The aim is to identify the shear strain between [001] and [110] for which the c-axis lattice thermal conductivity at 300 K of MgF2 (rutile) equals 29.46 W/(m K) to within 0.07 W/(m K). This is addressed by calculations with UPET 0.3.1 at the PET-MAD-S 1.6 level. Only the settings 0, +1.5, +3 and +4.5 % could be sampled in the runs.

Starting at 0 %, the calculation yields 29.75 W/(m K). A value that was too high was obtained at the extreme setting used first, so that only one side of the range was left to be searched. The calculation with +3 % gave 28.95 W/(m K).

The straight line through the two latest values crosses the target at roughly +1.1 %. Accordingly, +1.5 % is chosen as the nearest available setting, and 29.43 W/(m K) is obtained. At +1.5 %, the value of 29.43 W/(m K) meets the target of 29.46 W/(m K), after three runs in total.